# The biaxial strain in the (001) plane at which KGdIr2Se6 (P4/mmm) reaches the wanted density

To find the biaxial strain in the (001) plane at which KGdIr2Se6 (P4/mmm) has a density of 7.155 g/cm³ (within 0.010 g/cm³), I did a series of PET-OMat-S runs with UPET. Bear in mind that the only settings available for runs are -1.2, 0, +1.2 and +2.4 %.

I started at 0 %, which gave 7.348 g/cm³. So far the value had come out too high. As stretching a crystal usually lowers its density, the sensible next step was +1.2 %, and that run gave 7.254 g/cm³. Drawing a straight line through the last two results gives about +2.5 % for the target. The closest setting I could use was +2.4 %, and there the result was 7.154 g/cm³. That falls within the tolerance, so no further runs were needed.

In case it's useful, here is the full set of runs, in the order they were done.

```
strain (%)	density (g/cm³)
0	7.348
1.2	7.254
2.4	7.154
```